The task is to find, among 14 crystals that contain hydrogen, the one with a volume per atom of 9.164 Å³ within 0.200 Å³. Calculations with rVV10 in the unnamed plane-wave code treat the candidates one by one. The table below gives the known mean atomic mass for all candidates.

| candidate | structure | mean atomic mass (u) |
|---|---|---|
| H9C14NO | P2_1/c | 8.29 |
| H3CI | P2_1/c | 28.39 |
| H2C4SN | P2_1/c | 12.02 |
| H3CBr | P2_1/c | 18.99 |
| H7C14N2Cl | P-1 | 9.94 |
| CuH12C4Br2N20 | P4nc | 14.45 |
| H5C9Cl | P-1 | 9.91 |
| H2C5S2N2 | P2_1/c | 14.02 |
| H8SeC13 | P2/c | 11.05 |
| H4C8N | P-1 | 8.78 |
| CuH12C4N20Cl2 | P4nc | 12.17 |
| H3CCl | P2_1/c | 10.10 |
| H8C13 | P-1 | 7.82 |
| H8C14N | C2/c | 8.27 |

In earlier results for crystals that contain hydrogen, the volume per atom is mostly larger when the mean atomic mass is higher. The candidates are chosen with this in mind.

The first result, for H2C4SN, is 11.487 Å³. Since the value lies above the target, the search picks H8C13, whose mean atomic mass of 7.82 u is lower. It gives 8.984 Å³. The search ends here, after two runs, with this crystal as the answer.